The question is which strain along [001] under uniaxial stress brings the mean nearest-neighbour distance of Si (diamond) to 2.3653 Å within 0.0006 Å. I calculate this with SCC-DFTB in DFTB+ 25.1. Runs were possible only at -2, -1, 0, +1 and +2 %, so the answer is limited to these settings.

Starting at 0 %, I get 2.3641 Å. So far the result is too low, and stretching a crystal usually moves its atoms apart. I therefore tried +2 % next and got 2.3708 Å. The runs at 0 % and +2 % lie on either side of the target, so I go to +1 % between them and obtain 2.3673 Å. I could not find a setting within the tolerance. 0 % and +1 % are adjacent settings whose results bracket 2.3653 Å, yet both miss it. 0 % comes closest, at 2.3641 Å. Interpolating linearly between them puts the target at about +0.4 %.